I search for the thickness of a film with (11-20) faces at which the band gap of GaP (wurtzite) comes to 2.065 eV, accepting a deviation of 0.030 eV. Each run is an HSE06@PBE calculation in GPAW. I did not relax the structures again, as this had been done beforehand with PBEsol. Runs are only possible at 3.8, 7.7, 11.5 and 15.3 Å.

At 3.8 Å I obtain 2.739 eV. Starting from the extreme setting gave a value that is too high, so I move inward to 7.7 Å. The result is 2.428 eV. Since the last step helped but did not reach the target, I go further, to 11.5 Å. The result is 2.170 eV. Still not far enough. I move on to 15.3 Å and obtain 2.078 eV. This satisfies the tolerance, so no further run is needed.